For Sr2TiNbO6 (P4/mmm), we seek the strain along [001] under uniaxial stress at which the uniaxial stress equals -6.32 GPa within 0.90 GPa, using PET-MAD-S 1.6 calculations in UPET 0.3.1. For reference, the available settings are -2.4, -1.2, +1.2 and +2.4 %, and no others.

The first run, at -2.4 %, gives -8.16 GPa.

It is known that more stretching needs more tensile stress. With the current value too low, the next setting to try is +1.2 %, which yields 3.23 GPa.

The target lies between the results at -2.4 % and +1.2 %, so the next run is at -1.2 %, between the two. It gives -3.83 GPa.

Neither -2.4 % nor -1.2 % gives a result within the tolerance, although the target of -6.32 GPa lies between them and they are neighbours. The closer of the two is -2.4 %, at -8.16 GPa. Linear interpolation puts the target at about -1.9 %.